Which pressure gives SiC (zinc blende) the lattice parameter a we want?

Using AM05 in VASP, I look for the pressure at which the lattice parameter a of SiC (zinc blende) equals 4.357 Å, within 0.004 Å. Runs are available at 0, 5, 10 and 15 GPa and at no other setting.

The first calculation is at 15 GPa. It gives 4.269 Å. The value so far is too low. Since pressure usually shortens the lattice parameters, I know which side to search on, and I try 5 GPa next. It gives 4.325 Å. By a straight line through the two most recent points, the target lies at about -0.7 GPa. At 0 GPa, the closest setting I can use, I get 4.356 Å. Close enough: the search finishes here, after three runs in total.